The task is to find, among 14 crystals that contain gallium, one with a band gap within 0.060 eV of 1.395 eV. Each candidate requires a separate AK13 calculation in VASP. The geometries were taken from a prior relaxation with r2SCAN.

The following table gives the known mean atomic mass of all candidates.

| candidate | structure | mean atomic mass (u) |
|---|---|---|
| Ga3B2Sb5 | R3m | 84.0 |
| AlGa3InAs5 | R3m | 72.6 |
| Ga3B2P5 | R3m | 38.6 |
| Ga2SbAs2P | Imm2 | 73.7 |
| AlGaIn2P4 | R3m | 56.3 |
| GaN | wurtzite | 41.9 |
| Ga7Sb2As2P3 | R3m | 69.6 |
| GaIn3N4 | Cm | 58.8 |
| AlGaIn2As4 | R3m | 78.3 |
| AlGa3Sb4 | P3m1 | 90.4 |
| Ga3InN4 | Cm | 47.5 |
| AlGa3InN5 | R3m | 42.1 |
| AlGaIn2N4 | R3m | 47.8 |
| GaAgO2 | R-3m | 52.4 |

Rule from earlier results, limited to crystals that contain gallium: a higher mean atomic mass mostly goes with a smaller band gap. This rule guides the choice.

1. The first candidate is GaIn3N4, with a band gap of 0.719 eV.
2. The value is below the target, which calls for a lower mean atomic mass. AlGa3InN5, at 42.1 u, gives 1.468 eV.
3. The value is above the target, which calls for a higher mean atomic mass. Ga3InN4, at 47.5 u, gives 1.755 eV.
4. The result for Ga3InN4 moved away from the target, contrary to the rule of thumb, so the mean atomic mass does not determine the outcome alone. The search continues. Since the value lies above the target, GaAgO2 is chosen for its higher mean atomic mass of 52.4 u. It yields 1.389 eV.

This is the crystal sought. The search is complete after four runs.